### The band gap of crystals of space group R3m and the search for a target value

Search over 12 crystals of space group R3m for a band gap of 0.34 eV within 0.05 eV. Method: rev-vdW-DF2 in VASP, one candidate per run.

Earlier calculations give the formation energy of each candidate:

```
candidate   formation energy (eV/atom)
NiPd3Te4                        −0.241
GaInTeSe                        −0.400
SnPbTeSe                        −0.430
ZnTe2C                           0.668
KScH2F2                         −1.986
GaBAsP                          −0.112
GaInGe2Te5                      −0.166
MnInPCl                         −0.401
Ga2PBr                          −0.339
Zr2Si3GeC4                      −0.056
Ge3SnSe3S                       −0.323
ScSnBiTe4                       −0.587
```

Guide: for crystals of space group R3m, earlier results show a smaller band gap mostly where the formation energy is higher.

For ZnTe2C, tried first, the band gap comes out at 0.00 eV.

Below the target, so a lower formation energy is needed: Zr2Si3GeC4, at −0.056 eV/atom, gives 0.00 eV.

Too low, hence Ge3SnSe3S, with formation energy −0.323 eV/atom, which is lower. It gives 0.34 eV.

Ge3SnSe3S gives 0.34 eV and meets the target. Total: three runs.